Which biaxial strain in the (010) plane gives Mg4Zn3O7 (Imm2) a density of 4.72 g/cm³, to within 0.01 g/cm³? Runs with PBE in VASP settle the question. Only the settings 0, +1, +2 and +3 % are available for runs.

You start at 0 % and obtain 4.88 g/cm³. So far the result is too high. We know that stretching a crystal usually lowers its density. This tells us which side to search, and the next run uses +2 %, which gives 4.77 g/cm³. Drawing a straight line through the last two results puts the target near +2.9 %. The run at +3 %, the nearest setting, gives 4.72 g/cm³. That meets the target within the tolerance. The search ends here, after three runs.